Among 15 crystals that contain nitrogen, we look for one with a Fermi velocity of 7.4 ×10⁵ m/s, within 0.3 ×10⁵ m/s. The Fermi velocity is calculated with WC in GPAW for one candidate after another.

For each candidate, the table lists the mean nearest-neighbour distance from earlier calculations.

| candidate | mean nearest-neighbour distance (Å) |
|---|---|
| TaZnN2 (P-6m2) | 2.17 |
| ZnCuN (half-Heusler) | 2.19 |
| SnN (rock salt) | 2.42 |
| VN (NiAs type) | 2.06 |
| HfN (rock salt) | 2.26 |
| MnN (rock salt) | 2.03 |
| NbN (NiAs type) | 2.19 |
| ZrN (rock salt) | 2.27 |
| ZrHfN2 (P4/mmm) | 2.26 |
| TaMnN2 (P-6m2) | 2.12 |
| HfTiN2 (P4/mmm) | 2.19 |
| HfSiN2 (P4/mmm) | 2.22 |
| ZnAgN (half-Heusler) | 2.34 |
| TaN (NiAs type) | 2.20 |
| VN (rock salt) | 2.05 |

We let earlier results for crystals that contain nitrogen guide the choice. In those, a larger mean nearest-neighbour distance mostly came with a higher Fermi velocity. The first candidate is NbN, and its Fermi velocity comes out as 4.7 ×10⁵ m/s. The result is below the target. We therefore try HfN, with a larger mean nearest-neighbour distance of 2.26 Å, and obtain 10.9 ×10⁵ m/s. Joining the last two results by a straight line, we expect the target at a mean nearest-neighbour distance near 2.22 Å. The closest remaining candidate is HfSiN2 (2.22 Å), which gives 7.5 ×10⁵ m/s. At 7.5 ×10⁵ m/s, HfSiN2 meets the target of 7.4 ×10⁵ m/s. This ends the search after three runs.